## Finding the shear strain between [1-100] and [0001] at which InCu2Pd2SnBi2 (P3m1) reaches a target mean nearest-neighbour distance

We determine at what shear strain between [1-100] and [0001] the mean nearest-neighbour distance of InCu2Pd2SnBi2 (P3m1) comes to 2.6944 Å within a tolerance of 0.0010 Å. The calculations are carried out with PET-OMat-S in UPET. Only the settings 0, +1.12, +2.25 and +3.38 % are admissible in the runs, which means that the search proceeds over these values alone.

At 0 %, the starting point of the search, the result is 2.7001 Å.
The extreme setting used in the first run produced a value that was too high, which leaves only one side of the range open. The run with +2.25 % follows and gives 2.6858 Å.
A straight line through the last two runs reaches the target at about +0.9 %. The nearest available setting is +1.12 %, and there the calculation gives 2.6937 Å.
The result therefore agrees with the target of 2.6944 Å within the tolerance, and no further runs are needed.